Here I determine, with r2SCAN calculations in VASP, the share of N replaced by As at which AlN (wurtzite) has a volume per atom of 20.06 Å³ within 0.60 Å³. The available settings are 0, 16.7, 50, 83.3 and 100 %, and I have no runs between them.

Starting at 0 %, I get 10.38 Å³. The first run uses the setting at one end of the range and gives a value that is too low. Only settings on one side remain, so 16.7 % comes next. It gives 11.88 Å³. The last step helped but not enough, so I go on to 83.3 %, which gives 20.12 Å³. This falls within the tolerance, so I ended the search. Exactly 20.06 Å³ would correspond to about 82.8 %, interpolated between the runs.